Calculations with PET-OMAD-S in UPET serve to establish the strain along [0001] under uniaxial stress at which MgZn3O4 (P3m1) attains a volume per atom of 11.90 Å³, within 0.01 Å³. The available runs are restricted to the settings 0, +1.5, +3 and +4.5 %.

Starting at +3 %, the calculation returns 11.96 Å³. As the current value is too high and stretching a crystal usually gives it more volume, the search moves to +1.5 %. The result there is 11.90 Å³. The result agrees with the target of 11.90 Å³ within the tolerance, so no further run is needed.